Among 14 crystals that contain zinc, we want the one whose band gap lies within 0.20 eV of 1.70 eV. We calculate the band gap for one candidate at a time with r2SCAN, using VASP 6.6.1. The structures used here were first relaxed with PBEsol. The tabulated values were then calculated on those fixed structures. The mean atomic mass is already known for every candidate and is listed below.

```
candidate,mean atomic mass (u)
MnZnSe2 (P3m1),70
Zn2CdTe3 (I-4m2),104
Zn3SnO4 (Imm2),47
ZnSe (zinc blende),72
HfZnO3 (R3c),58
La6ZnSnC2 (P4/mmm),104
ZnSnBi2O6 (R3),70
MgZnSi2N4 (Pc),25
Zn3GaNi3Bi (Amm2),81
ZnCdGe2O6 (R3),42
Mn3Zn4Cr (P4/mmm),60
MgZn2O3 (P6_3mc),34
Zn2SiGeN4 (Pc),36
Ba3Sr3Zn2N6 (P-6),64
```

Among crystals that contain zinc, a higher mean atomic mass has mostly gone with a smaller band gap in earlier results, and this guides which candidate to try next.

The first candidate is ZnSe, and its band gap comes out at 1.94 eV. Too high. We move to a crystal with a higher mean atomic mass, namely Zn2CdTe3 (104 u), which gives 1.58 eV. This is close enough to the target, and the search among the candidates ends here after two runs.